The question is which biaxial strain in the (0001) plane brings the maximum zone-centre phonon frequency without LO shift of AlN (wurtzite) to 699.32 cm⁻¹, within 2.00 cm⁻¹. Calculations with PBEsol in GPAW answer it. Runs are possible only at -2, 0, +1 and +2 %.

At 0 %, the first result is 713.72 cm⁻¹. That is too high. The direction is not yet clear, so a second run follows at +2 %. It gives 699.11 cm⁻¹.

This is close enough to 699.32 cm⁻¹. The search is complete. Exactly 699.32 cm⁻¹ corresponds to about +1.97 %, by interpolation between runs.